Among 14 crystals of the NiAs type, a crystal with a lattice parameter a of 3.8035 Å (tolerance 0.0300 Å) is sought. Candidates are calculated one after the other with PET-OMAD-S using UPET. For each candidate, the mean atomic mass is available in advance, as shown below.

| candidate | mean atomic mass (u) |
|---|---|
| RhTe | 115.3 |
| ZrN | 52.6 |
| LiAs | 40.9 |
| GaSn | 94.2 |
| CuSn | 91.1 |
| PbS | 119.6 |
| ZrSi | 59.7 |
| NbCu | 78.2 |
| LiCl | 21.2 |
| CoS | 45.5 |
| LiI | 66.9 |
| GaSi | 48.9 |
| CoBi | 134.0 |
| LuSe | 127.0 |

The choice is guided by earlier results for crystals of the NiAs type, in which the lattice parameter a is mostly larger where the mean atomic mass is higher. For LiCl, the first candidate, a lattice parameter a of 3.5391 Å is calculated. The value falls short of the target. Next, GaSi is chosen for its higher mean atomic mass (48.9 u), and 3.8239 Å is obtained. The target, 3.8035 Å, is met by this crystal, which is therefore the one sought.